The task is to identify which of 8 crystals that contain tantalum has a density of states near the Fermi level within 0.008 states/eV per atom of 0.463 states/eV per atom, calculating the density of states near the Fermi level with PBEsol in Quantum ESPRESSO for one candidate at a time. The structures had been relaxed with r2SCAN before these calculations.

Known values of mean atomic mass for all candidates:

```json
[
  {"candidate": "TaNb2N3 (P-3m1)", "mean atomic mass (u)": 68.1},
  {"candidate": "Ti2Ta2NbC5 (Imm2)", "mean atomic mass (u)": 61.1},
  {"candidate": "TiTaNbC3 (I4mm)", "mean atomic mass (u)": 59.6},
  {"candidate": "TaInAg2O5 (P4mm)", "mean atomic mass (u)": 65.7},
  {"candidate": "TaNbSe5 (Pm)", "mean atomic mass (u)": 95.5},
  {"candidate": "ZrTaVSi6 (P2)", "mean atomic mass (u)": 54.6},
  {"candidate": "Hf2Ta2NbC5 (Imm2)", "mean atomic mass (u)": 87.2},
  {"candidate": "TaNb3Mo2C3 (P3m1)", "mean atomic mass (u)": 76.4}
]
```

For crystals that contain tantalum, earlier results indicate that the density of states near the Fermi level is mostly higher where the mean atomic mass is higher. The choice of candidates follows this trend.

For TaInAg2O5, the first candidate, the density of states near the Fermi level comes out at 0.056 states/eV per atom. Since the value is below the target, the next candidate has a higher mean atomic mass: TaNbSe5 at 95.5 u, giving 0.601 states/eV per atom. A straight line through the last two results puts the target at a mean atomic mass of about 88.0 u. Of the remaining crystals, Hf2Ta2NbC5 comes nearest (87.2 u) and gives 0.309 states/eV per atom. Based on the results so far and the search rule, the wanted crystal should have a mean atomic mass between 87.2 u and 95.5 u. None of the untried candidates lies in this range. The closest result was that of TaNbSe5, at 0.601 states/eV per atom.